**Selecting among crystals that contain nitrogen a crystal with a prescribed mean nearest-neighbour distance**

Among 11 crystals that contain nitrogen, one is sought whose mean nearest-neighbour distance equals 2.22 Å within 0.01 Å. The candidates are calculated one after the other with LDA in SIESTA 5.4.2.

For each candidate, the already known mean atomic mass is listed below.

| candidate | mean atomic mass (u) |
|---|---|
| ZrTaCN (R3m) | 75 |
| Hf2Ru3N5 (I4/mmm) | 73 |
| Cu3N (ReO3 type) | 51 |
| Hf5C2N3 (C2/m) | 96 |
| YSc2GaN4 (P4/mmm) | 38 |
| AlGa5PN5 (P3m1) | 40 |
| Hf2Nb3N5 (I4/mmm) | 71 |
| GaIn5As2N4 (Cm) | 71 |
| In4Sb3N (P-4m2) | 105 |
| VMoN2 (P-6m2) | 44 |
| Zr3MoN4 (P-6m2) | 53 |

Earlier results for crystals that contain nitrogen show that those with a higher mean atomic mass mostly have a larger mean nearest-neighbour distance. This guides the choice of candidates.

For Hf2Ru3N5, the first candidate, the calculation gives 2.10 Å. As the value falls short of the target, the next candidate should have a higher mean atomic mass. This is Hf5C2N3, at 96 u, which gives 2.24 Å. As the value exceeds the target, the next candidate should have a lower mean atomic mass. This is ZrTaCN, at 75 u, which gives 2.21 Å. The result matches the target of 2.22 Å within the tolerance, so this crystal is the one looked for, found after three runs.